We want the biaxial strain in the (001) plane at which AlIn3As2P2 (Cm) has a minimum direct gap of 1.40 eV, to within 0.01 eV, and we find it with HSE06@PBE calculations in GPAW. The atomic positions and cell shapes come from an earlier relaxation with PBEsol. The choice is limited to the settings that can actually be calculated, namely -2, -1, 0, +1 and +2 %.

To begin with, a run at 0 % gives 1.35 eV. That is too low, and a single run does not show which way to go, so the next run is at -1 %. It gives 1.38 eV. The last two runs, joined by a straight line, reach the target at roughly -1.7 %. So the next run is at -2 %, the nearest setting available, giving 1.40 eV. That is close enough, and the search ends.